Among 9 crystals that contain bromine, the aim is a density of 4.38 g/cm³ within 0.20 g/cm³. Candidates are calculated one after another with PBE+D3(BJ) in ABINIT 10.8.3.

Already available for all candidates is the mean atomic mass, listed here.

| candidate | structure | mean atomic mass (u) |
|---|---|---|
| MgB2Br8 | P-3m1 | 62 |
| Mg4I7Br | P3m1 | 89 |
| BiBrO | P4/nmm | 102 |
| Bi4BrCl3O4 | I4mm | 91 |
| CsBr | CsCl type | 106 |
| As2IBrO2 | P4mm | 65 |
| Bi2BrClO2 | Imma | 94 |
| Bi4Br3ClO4 | I4mm | 98 |
| P5Br2 | R-3m | 45 |

Guiding the choice is a trend seen in earlier results for crystals that contain bromine: a higher mean atomic mass mostly goes with a higher density.

1. The first candidate is P5Br2, with a density of 3.92 g/cm³.
2. For MgB2Br8, chosen for its higher mean atomic mass of 62 u after a result that was too low, the calculation gives 3.42 g/cm³.
3. Against the rule of thumb, MgB2Br8 moved the result away from the target. Clearly the mean atomic mass is not the only factor, and the search goes on. Since the result is too low, the next candidate has a higher mean atomic mass. Mg4I7Br, with 89 u, gives 4.49 g/cm³.

With this crystal found, the search is complete after three runs.